We look for a crystal among 15 crystals of four elements whose band gap is 7.034 eV, to within 0.200 eV. Each candidate is calculated in turn with PBEsol0, using VASP. The crystal structures used here had been relaxed beforehand with PBE.

The mean atomic mass of each candidate is already known and is listed in the following table.

```
candidate	mean atomic mass (u)
Al3GaIn2As6 (P3m1)	69.15
HfTi2GeO8 (P2/m)	39.57
SrTi2PbO6 (P4mm)	48.65
Ga3InAs3N (Pmm2)	70.35
AlGa3Sb2As2 (P3m1)	78.69
Li2TaNbS6 (R3)	48.01
ZnCdHg2S4 (Cm)	88.40
YScGaN3 (P3m1)	40.93
CaSc2Si2O8 (P-3c1)	24.17
Li2HfWO6 (R3)	47.22
Li2ZrWO6 (R3)	38.49
Ba2TiSnO6 (P4/mmm)	53.72
LaLu2ScO6 (P3m1)	62.98
YScAl2O6 (P-3m1)	28.38
NaLaTi2O6 (P4/mmm)	35.36
```

Since earlier results for crystals of four elements show that a higher mean atomic mass mostly goes with a smaller band gap, the mean atomic mass serves as a guide in this search.

The first candidate is Ga3InAs3N, and its band gap comes out as 0.597 eV.

This is too low, so a crystal with a lower mean atomic mass is next: YScAl2O6, whose mean atomic mass is 28.38 u. It gives 6.139 eV.

To bring the value up, we go to a lower mean atomic mass. The candidate CaSc2Si2O8, at 24.17 u, gives 6.984 eV.

This is the crystal that was looked for, so the search ends here.